Calculations with PET-OMat-S in UPET were run for Ta2C (CdI2 type) to find the thickness of a film with (10-10) faces giving a mean nearest-neighbour distance of 2.150 Å, within 0.002 Å. Runs could be carried out only at 5.4, 8, 10.7 and 13.4 Å.

At 13.4 Å, the first calculation gave 2.166 Å. The first result, obtained at the end of the available range, was too high. Only one direction was left to search, and 8 Å was tried next. It gave 2.149 Å. That result was close enough to 2.150 Å, so the search stopped after two runs.